The question is at which strain along [100] under uniaxial stress the volume per atom of Cu5AgSn2 (Pm) reaches 14.11 Å³, within 0.01 Å³. Calculations with LDA in VASP answer it. Calculations are available only at -1.5, -0.75, 0, +0.75 and +1.5 %.

The first run, at 0 %, gives 14.16 Å³.

The result is too high, and because stretching a crystal usually gives it more volume, the search moves to -1.5 %, where the value is 14.11 Å³. This lies within the tolerance, and the search ends after two runs.